### Search among crystals that contain zirconium for a crystal with a prescribed formation energy

The aim was to identify, among 13 crystals that contain zirconium, a crystal whose formation energy is −2.5893 eV/atom to within 0.0400 eV/atom, with each candidate calculated in turn by PBE+D3(BJ) in VASP.

Earlier calculations provide the mean nearest-neighbour distance for every candidate, as summarized below.

| candidate | mean nearest-neighbour distance (Å) |
|---|---|
| ZrVO4 (P-3m1) | 2.0375 |
| Zr2HfSe6 (C2/m) | 2.6736 |
| ZrHfTa2Se8 (P2/m) | 2.6307 |
| ZrTiTeSe3 (Pm) | 2.6181 |
| ZrHf2SeS5 (Cm) | 2.5469 |
| ZrGeTe4 (Cmc2_1) | 2.7457 |
| ZrS3 (P2_1/m) | 2.3378 |
| ZrWTeSe3 (P3m1) | 2.6478 |
| ZrHfPt2Se8 (C2/m) | 2.5784 |
| ZrPCl (P3m1) | 2.5750 |
| ZrHf2Se6 (C2/m) | 2.6669 |
| Zr2Pt3Se8S2 (P-3m1) | 2.5508 |
| Zr4Se3S5 (Pm) | 2.5540 |

Since earlier results for crystals that contain zirconium show that a larger mean nearest-neighbour distance mostly goes with a higher formation energy, the candidates are chosen with this in mind. For the first candidate, ZrHfTa2Se8, the calculation gives −1.0348 eV/atom. The value lies above the target, and the next candidate, ZrS3, has a smaller mean nearest-neighbour distance of 2.3378 Å. It yields −1.3865 eV/atom. Being too high, this led us to a candidate with a smaller mean nearest-neighbour distance, namely ZrVO4 (2.0375 Å), for which the calculation gives −2.5988 eV/atom. Since this lies within the tolerance, this crystal is the one that was looked for, and three runs were needed in all.